Which strain along [110] under uniaxial stress gives Ti3Al11W2 (P4mm) a mean nearest-neighbour distance of 2.704 Å, to within 0.003 Å? This is determined by calculations with PET-OMat-S in UPET. No settings other than -2.4, -1.6, -0.8 and 0 % can be run.

Run 1, at 0 %: 2.727 Å. Because stretching a crystal usually moves its atoms apart, a value that is too high calls for a move toward −1.6 %. That run gives 2.683 Å. A straight line through the last two runs reaches the target at about −0.84 %. The nearest available setting is −0.8 %, which gives 2.705 Å. This matches the target within tolerance. Three runs in total.